## Searching crystals that contain lanthanum for a chosen band gap

Out of 8 crystals that contain lanthanum, which one comes to a band gap of 4.03 eV, within 0.20 eV? We check the candidates one after another with PBEsol in GPAW.

The table below gives the mean atomic mass, which is known for all candidates:

| candidate | structure | mean atomic mass (u) |
|---|---|---|
| CsLaPb2O6 | P4/mmm | 78.2 |
| LaTaO4 | Cmmm | 64.0 |
| CsLaTe2 | R-3m | 131.8 |
| CsLaHf2Se6 | P-6m2 | 110.3 |
| La3YSc4O12 | Pm | 43.9 |
| KLaZrSnO6 | I-4 | 48.4 |
| La2Al3Ga3Pd2Pt2 | P-3m1 | 97.6 |
| LaFe2P2 | I4/mmm | 62.5 |

The choice is guided by a pattern seen earlier in crystals that contain lanthanum. Those whose mean atomic mass is higher mostly have a smaller band gap. LaTaO4 goes first, and its band gap comes out at 2.31 eV. The result is below the target, so we turn to a crystal with a lower mean atomic mass, namely La3YSc4O12 (43.9 u), which gives 4.04 eV. This crystal fits the target of 4.03 eV, and the search ends here.